Among 9 crystals that contain iridium, one with a Fermi velocity of 5.04 ×10⁵ m/s is sought, within 0.07 ×10⁵ m/s. The candidates are calculated one by one with optB88-vdW in CP2K.

Previously calculated values of the mean nearest-neighbour distance are shown below. Each row is one candidate.

```
candidate	structure	mean nearest-neighbour distance (Å)
YIrC2	Amm2	1.87
IrRu	P-3m1	2.67
NbIr	P4/mmm	2.82
CoIrRuW	Pmmm	2.66
IrRuSiGe	P4mm	2.58
ZrIr3	Cu3Au type	2.81
TaIr3	Cu3Au type	2.77
NbIr3	Cu3Au type	2.78
IrRu	WC type	2.70
```

The choice of candidate relies on earlier results for crystals that contain iridium. In those results, the Fermi velocity is mostly higher where the mean nearest-neighbour distance is larger.

First, IrRuSiGe is calculated. It gives 4.45 ×10⁵ m/s.

The value is too low. The next crystal, NbIr, has a larger mean nearest-neighbour distance of 2.82 Å. The result is 6.13 ×10⁵ m/s.

By a straight line through the last two results, the target lies near a mean nearest-neighbour distance of 2.66 Å. The next candidate is CoIrRuW, with 2.66 Å. It gives 4.66 ×10⁵ m/s.

A straight line through the last two results puts the target at a mean nearest-neighbour distance of about 2.70 Å. Of the crystals left, IrRu (WC type) comes nearest, with 2.70 Å. It gives 5.11 ×10⁵ m/s.

IrRu (WC type) meets the target with 5.11 ×10⁵ m/s.